Using PBE in VASP, I search for the share of Ge replaced by C at which the lattice parameter a of Ge (diamond) equals 5.244 Å, within 0.100 Å. I can only run the calculation at the following settings: 0, 25, 50 and 100 %.

A run at 100 % comes first, and it yields 3.573 Å.

My first run used a setting at the end of the range, and its value came out too low. Only settings on one side remain, so I try 25 % next, which gives 5.193 Å. This is within the tolerance, so the search ends here.